### Finding the thickness of a film with (10-10) faces that gives NiSb (NiAs type) the wanted density of states near the Fermi level

This part looks for the thickness of a film with (10-10) faces that gives NiSb (NiAs type) a density of states near the Fermi level of 0.68 states/eV per atom, within 0.02 states/eV per atom. All runs use PBE in VASP 6.6.1. We can only run the calculation at 3.4, 6.9, 10.3 and 13.7 Å.

To begin with, we calculate at 13.7 Å and get 0.64 states/eV per atom. A first run at the outermost setting gave a value that was too low. The only way to go from there is toward the other end, so we tried 6.9 Å next and got 0.91 states/eV per atom. The runs at 6.9 Å and 13.7 Å fall on either side of the target, so we go to 10.3 Å in between and obtain 0.69 states/eV per atom. This meets the target of 0.68 states/eV per atom within the tolerance, so no further runs are needed.